We look for the biaxial strain in the (100) plane at which TiTaSi4 (P2/c) has a volume per atom of 13.923 Å³, within 0.030 Å³, using r2SCAN calculations in the unnamed plane-wave code. Calculations are available only at the following settings: -1.5, -0.75, 0, +0.75 and +1.5 %.

At 0 %, the result is 14.189 Å³. So far the result is too high. It is known that stretching a crystal usually gives it more volume. The search therefore continues with -0.75 % and obtains 14.024 Å³. A straight line through the last two runs reaches the target at about -1.21 %. The nearest available setting is -1.5 %, which gives 13.860 Å³. No setting meets the tolerance. The target of 13.923 Å³ lies between the results for the neighbouring settings -1.5 % and -0.75 %, but neither is close enough. The nearer one is -1.5 %, with 13.860 Å³. A straight line between the two results reaches the target at about -1.21 %.

For reference, the runs are repeated below in the sequence in which they were performed.

```json
[
  {"strain (%)": 0, "volume per atom (Å³)": 14.189},
  {"strain (%)": -0.75, "volume per atom (Å³)": 14.024},
  {"strain (%)": -1.5, "volume per atom (Å³)": 13.860}
]
```